Finding the biaxial strain in the (10-10) plane that gives AlN (wurtzite) a chosen minimum direct gap

The question is this. At what biaxial strain in the (10-10) plane does the minimum direct gap of AlN (wurtzite) reach 5.70 eV, within 0.02 eV? We answer it with HSEsol calculations in VASP. The structures were relaxed beforehand with LDA. We can only run the calculations at -0.8, 0, +0.8 and +1.6 %.

Run one, at 0 %, returns 5.81 eV. The result lies above the target, and one run gives no direction. So we also run at −0.8 %, which gives 5.87 eV.

On a straight line through the last two results, the target lies at about +1.47 %. At +1.6 %, the nearest available setting, we get 5.65 eV. Fit a straight line to the last two points. It meets the target at about +1.05 %. So the next run is at +0.8 %, the nearest setting, and gives 5.73 eV. The search ends without a match. Results for the neighbouring settings +0.8 % and +1.6 % bracket 5.70 eV, but neither is close enough. We keep +0.8 %, which gives 5.73 eV. A straight line between them meets the target near +1.10 %.